The question here is at which biaxial strain in the (0001) plane the strain normal to the plane of ZnS (P6_3mc) reaches -0.875 %, within 0.090 %. We answer it with PET-OMat-S calculations in UPET. Keep in mind that calculations can be run only at -1.6, -0.8, +0.8 and +1.6 %, so the answer has to be one of these settings.

The first run, at +0.8 %, gives -0.454 %. The result so far is too high, and a crystal that is stretched in a plane usually gets thinner across it. On that basis the search continues with +1.6 %, which returns -0.884 %. This is within the tolerance, so the search ends here.